### Locating a wanted Young's modulus among crystals of space group Cm

One candidate at a time, calculations with PET-MAD-S 1.6 in UPET 0.3.1 determine the Young's modulus until one of 9 crystals of space group Cm gives 187.8 GPa within 9.0 GPa.

Earlier calculations give the volume per atom of each candidate, as the following table lists.

| candidate | volume per atom (Å³) |
|---|---|
| ScGa2N3 | 12.4 |
| ZnAl3Ga4 | 18.9 |
| Ti3Ta2CN4 | 10.3 |
| La3Ag3AuSn4 | 25.3 |
| ZnHg2SeS2 | 24.8 |
| Al2GaSb2P | 26.0 |
| Ga6Sb5As | 27.8 |
| Zr4HfNbN6 | 11.9 |
| Al2GaSb2As | 27.0 |

Earlier results for crystals of space group Cm show that those with a larger volume per atom mostly have a lower Young's modulus. This guides the choice of candidates.

A calculation for Al2GaSb2P, the first candidate, gives a Young's modulus of 86.2 GPa. Too low. A candidate with a smaller volume per atom follows, namely ZnAl3Ga4 at 18.9 Å³, and yields 92.6 GPa. Since the value lies below the target, the search picks Zr4HfNbN6, whose volume per atom of 11.9 Å³ is smaller. It gives 302.6 GPa. The value is too high, so ScGa2N3, with a larger volume per atom of 12.4 Å³, comes next and gives 189.7 GPa. This matches the target of 187.8 GPa, and the search ends after four runs.